For ZnCd3S4 (Cm), the question was which share of Zn replaced by Hg would bring the effective hole mass to 0.32 mₑ, within 0.01 mₑ. Runs with r2SCAN in GPAW 26.7.0 were made to settle it. Only 0, 33.3, 66.7 and 100 % were open to calculation, so the answer had to be chosen from among these values.

The search started with a run at 0 %, which gave 0.43 mₑ. With the first run at the end of the available range and its result too high, every remaining candidate lay on one side. We took 66.7 % next and obtained 0.36 mₑ.

Moving the right way but not far enough, we took a further step to 100 %. It gave 0.32 mₑ. The value was within the tolerance of the target, which ended the search.